### Finding the pressure that gives Al4TeSeS2 (P3m1) a target band gap

To find the pressure that brings the band gap of Al4TeSeS2 (P3m1) to 1.04 eV (within 0.03 eV), I ran a series of G0W0@PBE calculations with VASP 6.6.1. Before these calculations, the structures had been relaxed with a different method, r2SCAN+D3(BJ). The choice is limited to 0, 1.5, 3 and 6 GPa, so any answer has to be one of those.

A first calculation at 0 GPa comes out at 1.42 eV. Too high on the first try, and that try was already at one end of the range. So the remaining candidates all lie on one side, and the next run uses 3 GPa, giving 1.06 eV. That meets the target within the tolerance, and the search ends here.